Searching among crystals that contain lead for a target band gap

The search covers 9 crystals that contain lead, of which one with a band gap of 4.43 eV, to within 0.10 eV, is required. Each candidate is calculated individually with mBJ in VASP 6.6.1. The structures used here are those obtained from a previous relaxation with r2SCAN.

Each candidate is listed below with its mean atomic mass, which does not need to be calculated.

| candidate | structure | mean atomic mass (u) |
|---|---|---|
| Ag2GePbSe4 | Ama2 | 101.43 |
| Cd2Pb2TeSeS2 | Amm2 | 113.74 |
| SrZr2PbO6 | Cmmm | 57.33 |
| CaZr2PbO6 | I-42m | 52.57 |
| GeSn4PbTe6 | C2/m | 126.69 |
| MgPb4Se2S3 | Cm | 110.72 |
| Sn2Pb3O7 | Cmcm | 80.92 |
| Sr3HfPb2O9 | Cmmm | 66.65 |
| PbZrO3 | Pbam | 69.28 |

In earlier results for crystals that contain lead, the mean atomic mass and the band gap mostly move in opposite directions, those with a higher mean atomic mass having a smaller band gap. This serves as a guide to the choice.

1. Sr3HfPb2O9 is calculated first and gives 1.43 eV.
2. The result lies below the target. A candidate with a lower mean atomic mass is therefore selected, namely CaZr2PbO6, at 52.57 u, and its calculation yields 4.36 eV.

The search thus concludes with CaZr2PbO6, whose value of 4.36 eV meets the target.